Finding the thickness of a film with (010) faces at which TiNbB2 (Amm2) reaches a target density of states near the Fermi level

We sought the thickness of a film with (010) faces at which the density of states near the Fermi level of TiNbB2 (Amm2) reaches 0.723 states/eV per atom, within 0.020 states/eV per atom, using PBE calculations in Quantum ESPRESSO 7.5. Only the settings 4.9, 6.6, 8.2 and 9.9 Å are accessible in the present set of runs.

We started at 9.9 Å, which gives 0.648 states/eV per atom.

8.2 Å was tried next, because the first run, made at the end of the range of settings, gave a value that was too low and left candidates on one side only. It gave 0.734 states/eV per atom. The result agrees with the target of 0.723 states/eV per atom within the tolerance, so the search stopped here.